### Which of the crystals that contain nitrogen has the density we want

Here we have 15 crystals that contain nitrogen, and we want the one whose density is 5.853 g/cm³, within 0.200 g/cm³. We'll compute density candidate by candidate with r2SCAN in VASP. We already have the mean atomic mass for every candidate, listed below.

| candidate | structure | mean atomic mass (u) |
|---|---|---|
| AlIn2SbN2 | P3m1 | 67.7 |
| Ti2CN | Pmmn | 30.4 |
| HfZnN2 | P3m1 | 68.0 |
| Sc5InN6 | Cmmm | 35.3 |
| La2ZrS2N2 | P-6m2 | 65.9 |
| Zr2HfMoC2N2 | Pm | 63.6 |
| Sc3AlN4 | P2/c | 27.2 |
| Hf2Ti3N5 | C2/m | 57.1 |
| V4CN3 | Pm-3m | 32.2 |
| Y2Al3N5 | I4/mmm | 32.9 |
| TaNbN2 | Pmma | 75.5 |
| Zr7N4O8 | P-1 | 43.3 |
| MgSiN2 | I-42d | 20.1 |
| Hf3Si3N8 | Imm2 | 52.3 |
| NbBrN | Pmn2_1 | 62.3 |

So to pick the next candidate, we lean on what earlier results show for crystals that contain nitrogen: those with a higher mean atomic mass mostly have a higher density.

Starting with Hf2Ti3N5, the result is 9.078 g/cm³. Too high. Next is Y2Al3N5, whose mean atomic mass is lower at 32.9 u, and it gives 4.812 g/cm³. Fitting a straight line through the last two results, we'd want a mean atomic mass of roughly 38.8 u. Sc5InN6 comes closest among the rest at 35.3 u. It gives 5.017 g/cm³. Since the result is below the target, we pick Zr7N4O8 with its higher mean atomic mass of 43.3 u. That gives 5.831 g/cm³. So the search stops here: this crystal is the one, found after four runs.